GaCuSe2 (chalcopyrite): vary isotropic strain until the volume per atom is 21.68 Å³ (tolerance 0.10 Å³). Calculated with PBE using the unnamed plane-wave code. Runs are available only at -3, -2.25, -1.5, -0.75 and 0 %.

Run 1, at 0 %: 22.64 Å³. -0.75 % was chosen next because a stretched lattice has more volume per atom and the value so far is too high. It gives 22.14 Å³.

Estimate by straight line: -1.44 %. Next run at -1.5 %: 21.64 Å³. This is within the tolerance around the target of 21.68 Å³, so the search ends here after three runs.

Table of runs, in the sequence in which they were carried out:

| strain (%) | volume per atom (Å³) |
|---|---|
| 0 | 22.64 |
| -0.75 | 22.14 |
| -1.5 | 21.64 |